### Finding a target mean nearest-neighbour distance among crystals that contain yttrium

It is to be determined which of 12 crystals that contain yttrium reaches a mean nearest-neighbour distance of 2.15 Å, with a tolerance of 0.03 Å. The calculations are run one candidate at a time in UPET 0.3.1, with PET-MAD-S 1.6. The mean atomic mass is already known for each candidate and is listed below.

| candidate | mean atomic mass (u) |
|---|---|
| LaYNi2O6 (P4/mmm) | 44 |
| Y4N3F3 (C2) | 45 |
| YNbCu2Si4 (P4mm) | 53 |
| Y4CdAs4S (R3m) | 80 |
| YScSi2O7 (C2) | 27 |
| Y2ScAl2In3N8 (Pm) | 46 |
| YN (zinc blende) | 51 |
| Y2Sc2GaN5 (I4/mmm) | 41 |
| Y2AlN3 (Immm) | 41 |
| Y5InN6 (C2/m) | 54 |
| Lu2YSc3O9 (P3m1) | 48 |
| NaYAg5Ir5 (Cmm2) | 134 |

Previous calculations on crystals that contain yttrium mostly show a larger mean nearest-neighbour distance for those with a higher mean atomic mass. The search was guided accordingly.

YScSi2O7 is calculated first, and its mean nearest-neighbour distance comes out as 1.72 Å.

With the result below the target, Y4CdAs4S is calculated next, as its mean atomic mass of 80 u is higher. This yields 2.70 Å.

The linear estimate from the last two results is a mean atomic mass of about 50 u. The remaining candidate nearest to that is YN, at 51 u, and it gave 2.28 Å.

The result is above the target. Y2Sc2GaN5, whose mean atomic mass is lower (41 u), is calculated next, and 2.16 Å is obtained.

With this, the sought crystal is found, and no further candidates were calculated.